The question is at which share of Se replaced by S the mean nearest-neighbour distance of GaInTeSe (single layer) comes to 2.617 Å, within 0.002 Å. It was answered by calculations with PBE using GPAW. Results can be obtained at 0, 25, 50, 75 and 100 %, and at no other settings.

A first run was made at 25 % and gave 2.645 Å.
The result exceeds the target. Since one run cannot indicate the direction, a further run was made at 0 %, which yielded 2.667 Å.
According to a straight line through the two latest results, the target lies at about 57 %. At 50 %, the nearest possible setting, 2.632 Å was obtained.
A straight line through the last two runs reaches the target at about 71 %. The nearest available setting, 75 %, gave 2.625 Å.
The change was in the correct direction but insufficient. A run at 100 %, further along, gave 2.618 Å.
With this, the target was reached to within the tolerance after five runs in total.